Among 13 crystals of three elements, we look for one whose elastic constant C44 is 60.96 GPa, to within 4.00 GPa. Each candidate is calculated in turn with PET-OMat-S, using UPET. Earlier calculations give the volume per atom of every candidate. These values are collected in the following table.

| candidate | volume per atom (Å³) |
|---|---|
| AlCo2Cu (P3m1) | 11.991 |
| GeSnS2 (P4/mmm) | 22.672 |
| Cu6PtAs (Fm-3m) | 13.016 |
| Ni3NCl3 (Pm-3m) | 13.818 |
| Fe3HgC (Pm-3m) | 11.842 |
| Ga3CoCu (P3m1) | 14.537 |
| Rh6SiGe (P4/mmm) | 13.902 |
| WMo2N3 (P6_3/mmc) | 10.097 |
| MnNi5Pt6 (P4/mmm) | 13.256 |
| Mn2CdSb (P-6m2) | 20.975 |
| HfNiSi2 (P4/mmm) | 14.337 |
| Ag2AuPd (P-6m2) | 17.151 |
| CoNi2Pt2 (R3m) | 13.046 |

For crystals of three elements, previous results indicate that the volume per atom and the elastic constant C44 tend to move in opposite directions, those with a larger volume per atom mostly having a lower elastic constant C44. We use this to pick candidates. We begin with Ag2AuPd and obtain 25.58 GPa. Too low. Following the rule of thumb, we choose Ga3CoCu, whose volume per atom of 14.537 Å³ is smaller, and find 54.63 GPa. The two latest results, taken on a straight line, point to a volume per atom of roughly 13.967 Å³. We choose Rh6SiGe, whose volume per atom of 13.902 Å³ is the nearest remaining, and obtain 112.93 GPa. This is too high, so the next candidate should have a larger volume per atom: HfNiSi2, with a volume per atom of 14.337 Å³. It gives 60.45 GPa. Its result lies within the tolerance of the target, so this is the crystal sought, found after four runs.